# Biaxial strain in the (11-20) plane required for a given density of SiGe5 (P3m1)

The aim is to find the biaxial strain in the (11-20) plane at which the density of SiGe5 (P3m1) reaches 4.509 g/cm³, within 0.010 g/cm³. This is determined by calculations with PBE in GPAW. Runs can be carried out at 0, +0.75, +1.5 and +2.25 % and at no other settings.

At 0 %, the first calculation yielded 4.647 g/cm³. As the result is too high and stretching a crystal usually lowers its density, the search was moved accordingly. With +0.75 %, 4.592 g/cm³ was obtained. Since the target was approached but not reached, the setting was taken further to +1.5 %, where 4.537 g/cm³ was obtained. The step was too small. A run further along, at +2.25 %, resulted in 4.483 g/cm³. Neither +1.5 % nor +2.25 % gives a result within the tolerance of the target, although 4.509 g/cm³ lies between the two. No further settings are available between them. The best result is 4.483 g/cm³, obtained with +2.25 %, and the target corresponds to about +1.89 % on a straight line between the two results.